### Searching films with (11-20) faces for a target surface energy

This record asks which of 14 films with (11-20) faces has a surface energy of 0.723 J/m², to within 0.070 J/m². The surface energy is calculated for one candidate at a time with PBEsol in the unnamed code.

Values of mean nearest-neighbour distance from earlier calculations are listed for every candidate below.

| candidate | crystal structure | film | mean nearest-neighbour distance (Å) |
|---|---|---|---|
| ScP(11-20) | P6_3/mmc | 9.2 Å | 2.56 |
| CaSnO3(11-20) | R-3 | 11.0 Å | 2.08 |
| ScTlS2(11-20) | P6_3/mmc | 3.7 Å | 2.59 |
| Zn4CdS5(11-20) | R3m | 3.8 Å | 2.26 |
| MoN(11-20) | WC type | 10.0 Å | 2.12 |
| CoCu2Ag(11-20) | P3m1 | 3.9 Å | 2.42 |
| ZnCdSeS(11-20) | R3m | 12.0 Å | 2.39 |
| In2AsP(11-20) | R3m | 4.2 Å | 2.53 |
| CdHgTeSe(11-20) | R3m | 6.7 Å | 2.65 |
| CaCdGeP2(11-20) | P6_3mc | 7.9 Å | 2.49 |
| Al6Ni2CuPt(11-20) | P3m1 | 8.2 Å | 2.42 |
| PdSe(11-20) | NiAs type | 5.7 Å | 2.51 |
| MgZnHgTe3(11-20) | P3m1 | 6.7 Å | 2.67 |
| Co2NiSi6(11-20) | P-3m1 | 5.6 Å | 2.28 |

For films with (11-20) faces, earlier results link a larger mean nearest-neighbour distance to a lower surface energy in most cases, so candidates were chosen with this in mind. Starting with Co2NiSi6(11-20), the calculated surface energy is 1.905 J/m². As the result exceeds the target, the next candidate has a larger mean nearest-neighbour distance. ScTlS2(11-20) (2.59 Å) yields 0.467 J/m². Draw a straight line through the last two results. It reaches the target near a mean nearest-neighbour distance of 2.53 Å. The closest remaining candidate is In2AsP(11-20) (2.53 Å), and it gives 0.499 J/m². Too low. Moving to a smaller mean nearest-neighbour distance, the search takes CaCdGeP2(11-20), at 2.49 Å, which returns 0.712 J/m². The result lies within the tolerance, which makes this the crystal being looked for.